Our question is this: which strain along [001] under uniaxial stress brings the band gap of SiO2 (rutile) to 5.0 eV, to within 0.1 eV? To find out, we run calculations with WC in GPAW. Before these calculations, the crystal structures had been relaxed with a different method, PBE. One practical point before we go on: calculations can be done only at -3, -1.5, 0, +1.5 and +3 %.

At 0 %, the first calculation gives 4.8 eV. That is too low, and one run alone does not tell us which way to go, so we make a second run at -1.5 %. It gives 5.0 eV. This result is within the tolerance, and we are done after two runs.